The task is to find the strain along [001] under uniaxial stress that gives Zn2GeSnO6 (C2/m) a density of 6.22 g/cm³, to within 0.01 g/cm³. The density is calculated with PET-MAD-S 1.6 in UPET. Only the settings -2, -1, 0, +1 and +2 % can be computed.

Starting at 0 %, we obtain 6.13 g/cm³. The value so far is too low. It is known that stretching a crystal usually lowers its density. The next setting is therefore -2 %, on the side this points to. It gives 6.22 g/cm³. The result falls within the tolerance around the target. The search is complete after two runs.